Determination of the biaxial strain in the (100) plane yielding a specified band gap for ZrHfS4 (P2/m)

For ZrHfS4 (P2/m), the biaxial strain in the (100) plane that brings the band gap to 0.617 eV within 0.010 eV was sought through calculations with PBE+D3(BJ) in the unnamed plane-wave code. The settings available for the runs are limited to -2, -1, 0, +1 and +2 %.

The search was begun at -1 %, where 0.657 eV was obtained. As the value was too high and the direction of change was not yet known, a second run was made at 0 %. It gave 0.713 eV. By a linear estimate, the target is reached at about -1.7 %. The run at the nearest setting, -2 %, yielded 0.594 eV. Between -2 % and -1 %, two neighbouring settings, the target of 0.617 eV is passed, but neither result lies within the tolerance. The nearer one belongs to -2 % and amounts to 0.594 eV. On a straight line between the two, the target would be reached at about -1.6 %.